**CdPbSeS (P-6m2): adjusting the pressure to reach a given volume per atom**

Using ABINIT 10.8.3 and PBE+D3(BJ), we look for the pressure at which the calculated volume per atom of CdPbSeS (P-6m2) equals 29.23 Å³, allowing a deviation of 0.20 Å³. For this task, the runs have been set up at 0, 1.5, 3 and 6 GPa and at no other settings.

At 0 GPa, where we start, the calculation gives 32.35 Å³. Our current result is too high, and we know that pressure lowers the volume per atom. This tells us which side of the range to search, and the next run, with 1.5 GPa, gives 30.48 Å³.

The linear estimate based on the last two runs is about 2.5 GPa. Since 3 GPa is the nearest setting we have, we run there and find 29.29 Å³. Since the value now falls within the tolerance, no further runs are needed, and the search finishes after three runs.

The runs discussed so far are summarised below, in the sequence in which they were performed.

| pressure (GPa) | volume per atom (Å³) |
|---|---|
| 0 | 32.35 |
| 1.5 | 30.48 |
| 3 | 29.29 |